### Adjusting pressure to reach a target lattice parameter a for AgBr (rock salt)

Calculations with PBEsol in Quantum ESPRESSO are used to find the pressure that gives AgBr (rock salt) a lattice parameter a of 5.6457 Å, with a tolerance of 0.0100 Å. Runs are available at 0, 2, 4, 6 and 8 GPa and at no intermediate or further settings.

Starting at 0 GPa, the calculated value is 5.6750 Å. It is known that pressure usually shortens the lattice parameters. With the current value too high, this points to 2 GPa as the next setting. The run gave 5.6101 Å. The results for the neighbouring settings 0 GPa and 2 GPa enclose 5.6457 Å, but both miss it by more than the tolerance. The search therefore finds no suitable setting. The closest value is 5.6750 Å for 0 GPa, and a straight line between the two results gives about 0.9 GPa.